Here the search runs over 11 crystals of space group C2, seeking a minimum direct gap of 1.786 eV within 0.200 eV. We compute one candidate at a time, with PBEsol in the unnamed code. For reference, the table below lists the mean nearest-neighbour distance of every candidate, taken from earlier calculations.

| candidate | mean nearest-neighbour distance (Å) |
|---|---|
| SiC3O8 | 1.390 |
| GeC3O8 | 1.403 |
| Mg3Si2GeP6 | 2.335 |
| Al3InAs2P2 | 2.412 |
| AlGaAg2As2I2 | 2.494 |
| Si3GeO8 | 1.632 |
| Al2Cu2Te3S | 2.387 |
| SnC3O8 | 1.421 |
| Cu2B2SeS3 | 2.029 |
| Ga2Cu2Se3S | 2.317 |
| Sn2CO6 | 1.634 |

Among crystals of space group C2, a larger mean nearest-neighbour distance has mostly gone together with a smaller minimum direct gap in earlier results, and we use this to choose. We calculate Al2Cu2Te3S first and obtain 0.994 eV. Too low. The next candidate, Ga2Cu2Se3S, has a smaller mean nearest-neighbour distance (2.317 Å) and gives 0.299 eV. This is a step in the wrong direction: Ga2Cu2Se3S departs from the target despite the rule of thumb. So the mean nearest-neighbour distance does not decide everything, and we carry on. To bring the value up, we pick Sn2CO6, whose mean nearest-neighbour distance of 1.634 Å is smaller. This yields 1.824 eV. The search is therefore over: this crystal meets the requirement.